The aim is to find the biaxial strain in the (0001) plane at which Ge11C (P3m1) has a density of 5.179 g/cm³, to within 0.010 g/cm³. Each trial setting is calculated with r2SCAN using GPAW 26.7.0. Runs are available at -0.8, 0, +0.8 and +1.6 % and at no other settings.

We begin at 0 % and obtain 5.314 g/cm³. The value obtained so far is too high. Since stretching a crystal usually lowers its density, the next run uses +0.8 %, which gives 5.245 g/cm³.

Drawing a straight line through the last two points puts the target near +1.57 %. We run the closest available setting, +1.6 %, and obtain 5.177 g/cm³. With this result inside the tolerance, we stop after three runs.

All runs discussed so far are collected in the following table, in the order they were carried out.

<table>
<tr><th>strain (%)</th><th>density (g/cm³)</th></tr>
<tr><td>0</td><td>5.314</td></tr>
<tr><td>0.8</td><td>5.245</td></tr>
<tr><td>1.6</td><td>5.177</td></tr>
</table>